### Adjusting biaxial strain in the (0001) plane to reach a target effective hole mass in Ga3InSe4 (P3m1)

A series of PBE+D3(BJ) calculations in CP2K was undertaken to establish the biaxial strain in the (0001) plane at which the effective hole mass of Ga3InSe4 (P3m1) lies within 0.01 mₑ of 0.24 mₑ. Calculations can be carried out only at the following settings: -2, -1, 0 and +1 %.

The initial run was made at +1 % and produced 0.11 mₑ. The starting setting was the most extreme one available. Its value fell short of the target. Settings on the far side do not exist, so the search moved the other way. With -1 %, the value is 0.21 mₑ.

A linear estimate from the last two results places the target at about -1.6 %. The run was made at -2 %, the closest setting available, and yielded 0.24 mₑ. The search is therefore complete, having required three runs in total.